Picking out one of the crystals of space group R-3m that contain fluorine by its mean nearest-neighbour distance

The question is which of 16 crystals of space group R-3m that contain fluorine reaches a mean nearest-neighbour distance of 2.3087 Å, give or take 0.0300 Å. Each candidate gets its own PBE calculation in GPAW 26.7.0. Here's the mean atomic mass of each candidate, which we already know:

| candidate | mean atomic mass (u) |
|---|---|
| SrPbF4 | 61.8 |
| Ag2ClF | 67.5 |
| NaBiF4 | 51.3 |
| CsAuF2 | 92.0 |
| BaCaCl2F2 | 47.7 |
| CsCuF2 | 58.6 |
| ScAgF4 | 38.1 |
| BaPbF6 | 57.3 |
| CsRbF2 | 64.1 |
| SrCaF4 | 33.9 |
| Rb4PdPtF12 | 48.4 |
| NaYF4 | 31.3 |
| BaGeF6 | 40.5 |
| Cs2IF | 102.9 |
| CsAgF2 | 69.7 |
| InCuF4 | 42.4 |

Looking at earlier results for crystals of space group R-3m that contain fluorine, we see that a higher mean atomic mass usually comes with a larger mean nearest-neighbour distance. That tells us where to look.

We start with BaPbF6, and its mean nearest-neighbour distance comes out at 2.1873 Å. Too low. Next is CsRbF2, whose mean atomic mass is higher at 64.1 u, and it gives 2.9377 Å. A linear estimate from the last two runs points to a mean atomic mass of around 58.4 u. So next is CsCuF2, at 58.6 u, and the result is 2.5255 Å. Think of it as a window on mean atomic mass, from 57.3 u up to 58.6 u. The results so far, together with the rule behind the search, say the crystal for 2.3087 Å belongs in there. No candidate we still have untried is inside the window. BaPbF6 is the closest, with 2.1873 Å.